Our goal is a crystal with a minimum optical phonon frequency of 92.99 cm⁻¹, allowing 3.00 cm⁻¹ either way. There are 12 crystals of space group I-42d to choose from, and each calculation, done with PET-OMAD-S in UPET, covers one of them.

Each candidate's mean atomic mass is known in advance and listed here.

```
candidate  mean atomic mass (u)
InCuTe2                     108
LiPN2                        16
BeSnAs2                      69
BeSnSb2                      93
Al2AsP                       40
TlCuTe2                     131
ZnGeP2                       50
AlCuTe2                      86
GaCuTe2                      97
CuBS2                        35
CdSnAs2                      95
Cd2TeSe                     108
```

Earlier results for crystals of space group I-42d show that those with a higher mean atomic mass mostly have a lower minimum optical phonon frequency. We use this to guide the choice. Our first calculation is for Al2AsP, and it gives a minimum optical phonon frequency of 98.66 cm⁻¹. That's above the target. Next is ZnGeP2, whose mean atomic mass is higher at 50 u, and it gives 93.20 cm⁻¹. So this crystal is the one we were looking for.